The aim here is to find the biaxial strain in the (001) plane at which MgZnO2 (P4/mmm) attains an in-plane stress of 8.5 GPa, to within 1.0 GPa. The answer comes from calculations with LDA+U, run in Quantum ESPRESSO 7.5. Within this study, a crystal can be computed at -3, -1.5, +1.5 and +3 % only.

An initial run is made at -3 %, and it gives -12.4 GPa. It is well established that more stretching needs more tensile stress. As the current result was too low, the setting +1.5 % was the sensible next choice, and it returned 4.6 GPa. A straight line through the previous two results meets the target at approximately +2.5 %. Running at the nearest available setting, +3 %, gives 8.3 GPa. With this result inside the tolerance, the search is complete after three runs.